Screening of crystals that contain niobium for a target formation energy

Among 12 crystals that contain niobium, one with a formation energy of -0.675 eV/atom, within 0.030 eV/atom, is sought. The formation energy is calculated for one candidate at a time at the PBEsol level with the unnamed plane-wave code.

Known values of the mean atomic mass are given for all candidates in the following table.

```json
[
  {"candidate": "TaNbRu2", "structure": "P4mm", "mean atomic mass (u)": 119},
  {"candidate": "Nb2Si2CN", "structure": "P4mm", "mean atomic mass (u)": 45},
  {"candidate": "Ti7NbN8", "structure": "C2/m", "mean atomic mass (u)": 34},
  {"candidate": "NbMnB", "structure": "Fmmm", "mean atomic mass (u)": 53},
  {"candidate": "Nb2CuRu", "structure": "Cmmm", "mean atomic mass (u)": 88},
  {"candidate": "TaNbGe2", "structure": "P-6m2", "mean atomic mass (u)": 105},
  {"candidate": "NbWSi4", "structure": "P4/mmm", "mean atomic mass (u)": 65},
  {"candidate": "Ti3NbMn4", "structure": "Fmmm", "mean atomic mass (u)": 57},
  {"candidate": "Nb2S5", "structure": "C2/m", "mean atomic mass (u)": 49},
  {"candidate": "Nb3P", "structure": "I-42m", "mean atomic mass (u)": 77},
  {"candidate": "Nb3Ru", "structure": "Fm-3m", "mean atomic mass (u)": 95},
  {"candidate": "Nb2CN", "structure": "P3m1", "mean atomic mass (u)": 53}
]
```

Earlier results for crystals that contain niobium show that a higher mean atomic mass mostly goes with a higher formation energy, and this trend is used to guide the choice of candidates. The search begins with Ti7NbN8, for which a formation energy of -1.833 eV/atom is calculated. The value falls short of the target, so a candidate with a higher mean atomic mass is chosen. For Nb3Ru (95 u), -0.207 eV/atom is obtained. Linear estimation based on the last two results indicates a mean atomic mass of roughly 77 u. The candidate nearest to this, Nb3P at 77 u, results in -0.679 eV/atom. Nb3P gives -0.679 eV/atom and thus meets the target, so no further candidates are calculated after three runs.